Search among 14 crystals of four elements for a minimum direct gap of 0.756 eV, within 0.100 eV. Each minimum direct gap is calculated separately, with G0W0@PBE in VASP 6.6.1. The crystal structures were relaxed beforehand with a different method, PBEsol. Known beforehand: the mean atomic mass of every candidate.

\begin{tabular}{lrr}
\hline
candidate & structure & mean atomic mass (u) \\
\hline
BaSrTi2O6 & Amm2 & 42 \\
ZrHfPb2Se6 & Cm & 116 \\
RbMg2AsSe & I-4m2 & 58 \\
ScAl2GaN4 & Pm & 28 \\
ZnHgSeS & Pmm2 & 94 \\
Ba2LiReO6 & Fm-3m & 56 \\
YAl2GaN4 & Pm & 34 \\
MgZn2CdO4 & Amm2 & 41 \\
TiPbSO2 & P4mm & 64 \\
MgAlSe2I & P2/m & 67 \\
RbLaTiO4 & I4mm & 48 \\
Al3InAs2P2 & P-4m2 & 51 \\
RbYTiO4 & I4mm & 41 \\
SrAlS2F & P4/mmm & 40 \\
\hline
\end{tabular}

Among crystals of four elements, earlier results link the two properties. When the mean atomic mass is higher, the minimum direct gap is mostly smaller. The choice follows this.

Start with TiPbSO2. Result: 2.815 eV. Since the result is too high, the next candidate has a higher mean atomic mass. This is ZnHgSeS, with 94 u. Its result: 0.704 eV. This crystal matches the target 0.756 eV. The search stops after two runs.